The target is a volume per atom of 16.47 Å³ for SiGe2C (P-4m2), within 0.04 Å³. The setting to vary is biaxial strain in the (001) plane. Each run uses PET-MAD-S 1.6 in UPET. The settings at which a calculation may be performed are restricted to -2, -1, 0, +1 and +2 %.

The first run is at 0 %. It gives 16.35 Å³. So far the result was too low. It is known that stretching a crystal usually gives it more volume. That pointed to +1 % as the next setting. The run gave 16.56 Å³. Here the search stops without success. The results for 0 % and +1 % lie on either side of 16.47 Å³. No setting sits between these two. Neither result falls within the tolerance. Of the two, +1 % is closer, giving 16.56 Å³. A linear estimate places the target near +0.6 %.